Search among crystals of four elements for a target effective electron mass

A crystal with an effective electron mass of 0.10 mₑ, within 0.01 mₑ, is sought among 8 crystals of four elements. One candidate at a time is calculated with PBEsol in the unnamed code. For each candidate, the band gap has been calculated before. These values are summarised in the table that follows.

| candidate | structure | band gap (eV) |
|---|---|---|
| CdHBrO | P6_3mc | 1.551 |
| LaY3Al4O12 | Im-3m | 2.960 |
| YSc7In4N12 | I4mm | 0.302 |
| Al4SeC2S | I-4 | 1.359 |
| ZnCd3SeS3 | Ima2 | 0.899 |
| Zn2Cd3TeS4 | I-4m2 | 0.359 |
| SrTi2PbO6 | Amm2 | 2.242 |
| MgZnSnO3 | P3m1 | 0.763 |

Earlier results are available for crystals of four elements. They show that the effective electron mass mostly rises with the band gap, so a larger band gap points to a larger effective electron mass. This guides the selection.

1. For Al4SeC2S, the first candidate, the effective electron mass is 0.31 mₑ.
2. This result is too high, so the next candidate should have a smaller band gap. It is Zn2Cd3TeS4, with a band gap of 0.359 eV, and gives 0.10 mₑ.

The crystal therefore meets the target. No further candidates were examined.